# Dependence of the density of states near the Fermi level of BeAu (P2_13) on the thickness of a film with (001) faces

For BeAu (P2_13), the thickness of a film with (001) faces is varied until the calculated density of states near the Fermi level equals 0.213 states/eV per atom within 0.008 states/eV per atom. All runs use PBEsol in VASP. Calculations are available only at the settings 4.7, 7, 9.3 and 11.6 Å.

The first run, at 9.3 Å, gives 0.260 states/eV per atom.

Since the result is too high and its dependence on the setting is not yet known, a second calculation is made at 4.7 Å, giving 0.379 states/eV per atom.

The last step went in the wrong direction, so the next run is made on the other side, at 11.6 Å. It gives 0.212 states/eV per atom.

Since this value is within the tolerance of the target value, no further runs are needed.

All of the runs described so far are collected in the following table in the order in which they were made.

```
thickness (Å),DOS within 0.2 eV of the Fermi level (states/eV per atom)
9.3,0.260
4.7,0.379
11.6,0.212
```